# What biaxial strain in the (0001) plane gives NaCoO2 (R-3m) the mean nearest-neighbour distance we are after

Our target is a mean nearest-neighbour distance of 1.993 Å for NaCoO2 (R-3m), within 0.001 Å, and the setting to vary is the biaxial strain in the (0001) plane. Each run is an LDA calculation in CP2K 2026.2. The calculations can only be run at a fixed set of settings, however: -0.5, 0, +0.5 and +1 %.

Starting at +0.5 %, we obtain 2.001 Å. Because stretching a crystal usually moves its atoms apart, a value that is too high points towards 0 %. Running that setting yields 1.997 Å.

On a straight line through the last two points, the target falls at about -0.50 %. The closest setting we can use is -0.5 %, and it yields 1.993 Å. The result is within the tolerance, so the search finishes after three runs.